Which of 8 crystals of space group Amm2 has a mean nearest-neighbour distance of 2.01 Å, within 0.03 Å? We calculate the mean nearest-neighbour distance with MACE-MPA-0 in MACE 0.3.16, one candidate at a time. For every candidate, the mean atomic mass is known in advance:

| candidate | mean atomic mass (u) |
|---|---|
| GePb4C3 | 117 |
| MnFeNi3PdPt2 | 98 |
| Zn3CdTe4 | 102 |
| Al2GaInAs3N | 60 |
| NiIrSi | 93 |
| MoSnO5 | 42 |
| Cu4Hg2GeSnS8 | 69 |
| NbSb2AsO10 | 41 |

In crystals of space group Amm2, a higher mean atomic mass usually comes with a larger mean nearest-neighbour distance, according to earlier results. The search relies on this. The search begins with NiIrSi, whose mean nearest-neighbour distance is 2.34 Å. Since the value is too high, we choose Al2GaInAs3N, whose mean atomic mass is lower at 60 u. Its result is 2.27 Å. That is too high, so the next candidate has a lower mean atomic mass: NbSb2AsO10, at 41 u. It gives 1.86 Å. The linear estimate from the last two results is a mean atomic mass of about 48 u. The nearest remaining candidate is MoSnO5, at 42 u, which gives 1.92 Å. No candidate is left to try in the range that matters. The rule guiding the search, together with the results so far, puts the mean atomic mass of the wanted crystal between 42 u and 60 u. The closest value so far is 1.92 Å, for MoSnO5. The search ends here.